The search looks among 10 crystals of space group Pmc2_1 for one with a density of 6.59 g/cm³, within 0.20 g/cm³. Candidates are calculated one by one with LAK in VASP 6.6.1.

The table lists the known mean atomic mass of every candidate.

| candidate | mean atomic mass (u) |
|---|---|
| CoPdSi2 | 55.4 |
| AlBPN | 20.7 |
| GaBPN | 31.4 |
| NiPdSi2 | 55.3 |
| PdPtSi2 | 89.4 |
| NiIrGe2 | 99.0 |
| AlSbN2 | 44.2 |
| ZnSnN2 | 53.0 |
| PdIrSi2 | 88.7 |
| TiPtSiGe | 85.9 |

Earlier data on crystals of space group Pmc2_1 show that the density is mostly higher where the mean atomic mass is higher. This holds for crystals of space group Pmc2_1 and directs the search.

The search starts with AlSbN2, which gives 4.37 g/cm³.

This is too low, so a crystal with a higher mean atomic mass is next: CoPdSi2, at 55.4 u. It gives 6.87 g/cm³.

A straight line through the last two results puts the target at a mean atomic mass of about 54.1 u. ZnSnN2 comes nearest among those left, at 53.0 u, and gives 6.33 g/cm³.

The result falls short of the target. NiPdSi2, whose mean atomic mass is higher at 55.3 u, follows and gives 6.69 g/cm³.

This crystal meets the target of 6.59 g/cm³, so the search stops here.